## Selection of crystals of the CsCl type by lattice parameter a

Which of 10 crystals of the CsCl type has a lattice parameter a of 2.28 Å, within 0.03 Å? The lattice parameter a is calculated for one candidate at a time with PBEsol in VASP 6.6.1. The mean atomic mass is available for all candidates before the search. The list follows.

```
candidate	mean atomic mass (u)
SrO	51.81
BN	12.41
BiAs	141.95
TaSi	104.52
NaF	20.99
NbP	61.94
TiAu	122.42
EuS	92.01
LaHg	169.75
MoSe	87.46
```

Within crystals of the CsCl type, the lattice parameter a is mostly larger where the mean atomic mass is higher. Earlier results show this trend. It guides which candidate comes next.

1. NbP is calculated first. It gives 3.08 Å.
2. This is too high. A crystal with a lower mean atomic mass is next: BN, with 12.41 u. It gives 2.29 Å.

The crystal meets the target. No further candidates are needed.